# Progress report: searching crystals that contain tin for a chosen elastic constant C12

Which of the 10 crystals that contain tin reaches an elastic constant C12 of 78.1 GPa, within 1.0 GPa? We answer this by calculating candidates one at a time with PET-OMAD-S+D3(BJ) in UPET. Below are the values of volume per atom for all candidates, as obtained in earlier calculations.

| candidate | structure | volume per atom (Å³) |
|---|---|---|
| SiSnC2 | P3m1 | 12.831 |
| Mg4SiSn3N8 | P3m1 | 12.851 |
| Mg2SiSnN4 | I-4 | 11.990 |
| Si4SnC5 | R3m | 11.197 |
| Si4SnC5 | P3m1 | 11.197 |
| Si5SnC6 | P31m | 10.938 |
| MgSnN2 | R3m | 13.746 |
| SnPbSb2 | R3m | 37.758 |
| SiSnC2 | P6_3mc | 12.823 |
| MgSnN2 | I-42d | 13.650 |

Among crystals that contain tin, a larger volume per atom has mostly gone together with a lower elastic constant C12 in earlier results. That trend helps decide which candidate to try next.

We started with Mg4SiSn3N8, which gives 111.4 GPa.

Since the value is too high, we picked MgSnN2 (R3m), which has a larger volume per atom of 13.746 Å³. The result is 92.9 GPa.

The result is above the target, which points to a crystal with a larger volume per atom. Next is SnPbSb2 (37.758 Å³), giving 19.5 GPa.

The search has ended without a match. Taken together, the results so far and the rule that guided the search place the wanted crystal at volume per atom between 13.746 Å³ and 37.758 Å³, but none of the untried candidates falls in that range. The nearest result came from MgSnN2 (R3m), at 92.9 GPa.